Question: which of 11 crystals of four elements reaches a formation energy of -0.91 eV/atom, within 0.06 eV/atom? I compute candidates one by one using LDA in SIESTA. Earlier calculations give the mean nearest-neighbour distance of each candidate:

\begin{tabular}{lr}
\hline
candidate & mean nearest-neighbour distance (Å) \\
\hline
In4Te2SeS (P3m1) & 2.7019 \\
NbWMo2Se8 (Pmm2) & 2.5392 \\
BiSbTe2Se (C2/m) & 2.9947 \\
GaTlTeSe (R3m) & 2.6422 \\
SiGePb2O8 (C2/m) & 1.8763 \\
Ba2ScTaO6 (Fm-3m) & 2.1684 \\
WMoP2Cl2 (P-6m2) & 2.4753 \\
TiTlSeO (Pmm2) & 2.2462 \\
BaSr3BiSb (Imm2) & 3.3444 \\
TaNb3As2P2 (Pmm2) & 2.5384 \\
AlGe2SbSe5 (P3m1) & 2.6937 \\
\hline
\end{tabular}

I rely on a trend from earlier results for crystals of four elements: those whose mean nearest-neighbour distance is larger mostly have a formation energy that is higher.

First, Ba2ScTaO6: -3.74 eV/atom. That is too low, so I turn to a crystal with a larger mean nearest-neighbour distance: BaSr3BiSb, at 3.3444 Å. It gives -0.93 eV/atom. The result is close enough to -0.91 eV/atom. I take this crystal as the answer.